For B2SbAs (R3m), I searched for the strain along [0001] under uniaxial stress that gives a minimum direct gap of 1.137 eV within 0.008 eV, using optB88-vdW in VASP. The setting can only take the values -2, -1, 0, +1 and +2 %.

The initial calculation at 0 % gives 1.230 eV. Too high. With a single point the direction is unknown, so a second run at -2 %: 1.141 eV. This is on target: 1.141 eV at -2 %. Total: two runs.